**Ti4ZnPbN2 (P-6m2): biaxial strain in the (0001) plane required for a target volume per atom**

The question is at which biaxial strain in the (0001) plane the volume per atom of Ti4ZnPbN2 (P-6m2) reaches 14.414 Å³, within 0.010 Å³. Calculations with CHGNet 0.3.0 in the chgnet package answer it. No settings other than -0.8, 0, +0.8 and +1.6 % were accessible to the calculations.

The initial run at +0.8 % yields 14.501 Å³.

It is known that stretching a crystal usually gives it more volume. As the current value is too high, the next run uses -0.8 % and gives 14.325 Å³.

By a linear estimate from the last two runs, the target lies at about +0.01 %. The nearest setting, 0 %, yields 14.408 Å³.

With this value inside the tolerance, no further runs are needed.